Task: among 10 crystals of the CsCl type that contain zinc, identify one whose bulk modulus is 57 GPa to within 4 GPa. The bulk modulus is obtained with PET-OMat-S calculations in UPET, one crystal at a time.

The following table lists the mean nearest-neighbour distance for each candidate, taken from earlier calculations.

| candidate | mean nearest-neighbour distance (Å) |
|---|---|
| ZnCo | 2.494 |
| TiZn | 2.725 |
| GdZn | 3.127 |
| ZnAu | 2.759 |
| HfZn | 2.859 |
| YZn | 3.100 |
| ZnAg | 2.758 |
| ZnIr | 2.628 |
| ZnCu | 2.563 |
| ZnRh | 2.618 |

We are guided by earlier results for crystals of the CsCl type that contain zinc: where the mean nearest-neighbour distance is larger, the bulk modulus is mostly lower.

1. First, ZnAu: 109 GPa.
2. The value is too high. Moving to a larger mean nearest-neighbour distance, YZn (3.100 Å) gives 55 GPa.

That matches the target within the tolerance, and the search is complete after two runs.